The aim is to find, among 8 films that contain calcium, a crystal whose ionisation energy is 4.470 eV to within 0.100 eV. Candidates were calculated one after another using PBEsol in Quantum ESPRESSO. Values of the band gap from earlier calculations are available for all candidates and are shown in the table.

```
candidate       crystal structure                    film  band gap (eV)
SrCaF4(11-20)                R-3m                   7.9 Å            5.7
Ca3SeS2(11-20)              P-6m2                   4.0 Å            2.8
SrCa4S5(11-20)               R-3m                   8.1 Å            2.2
SrCaS2(110)                     –  8 Å, Ca at the surface            2.2
CaCdF4(100)                  C2/m                   6.2 Å            4.4
BaCaF4(11-20)                R-3m                   4.1 Å            5.9
CaAlAs(11-20)                P3m1                   5.9 Å            0.3
CaSe(001)               rock salt                   5.9 Å            2.3
```

In earlier results for films that contain calcium, crystals with a larger band gap have mostly shown a higher ionisation energy. This observation is used to choose among the candidates.

Starting with CaCdF4(100), the result is 8.049 eV. The next candidate is CaAlAs(11-20), selected for its smaller band gap of 0.3 eV, since the previous value was too high. Its result is 3.914 eV. The next candidate is SrCa4S5(11-20), selected for its larger band gap of 2.2 eV, since the previous value was too low. Its result is 4.455 eV. Since the value is within the tolerance, this crystal is identified as the one sought, and no further candidates need to be examined.